Among 11 crystals of space group Cm, we look for a longitudinal speed of sound of 5.15 km/s, within 0.10 km/s, by computing one candidate at a time with PET-OMAD-S in UPET 0.3.1.

We list the mean nearest-neighbour distance of all candidates, taken from earlier calculations, in the table below.

```
candidate    mean nearest-neighbour distance (Å)
AlIn2BSb4                                   2.52
Mg3Cd5Te8                                   2.80
ScNbGe2Te8                                  2.74
Sc5AlN6                                     2.07
Ta3W3C5                                     2.16
In5AsP4                                     2.55
Cu5AuSn4Bi2                                 2.63
Zr2Hf3C2N3                                  2.26
Si3Ge11                                     2.41
V2W2BC3                                     2.00
Cd4TeSe2S                                   2.60
```

The choice of candidates follows a trend seen in earlier results for crystals of space group Cm. In these, a larger mean nearest-neighbour distance usually comes with a lower longitudinal speed of sound. For Sc5AlN6, the first candidate, the calculation gives 8.52 km/s. This is too high, so we turn to a crystal with a larger mean nearest-neighbour distance: Cd4TeSe2S, with a mean nearest-neighbour distance of 2.60 Å, gives 3.53 km/s. A linear estimate from the last two results places the target near a mean nearest-neighbour distance of 2.43 Å. The nearest remaining candidate, Si3Ge11 with 2.41 Å, yields 5.14 km/s. This makes it the crystal sought, and the search stops here.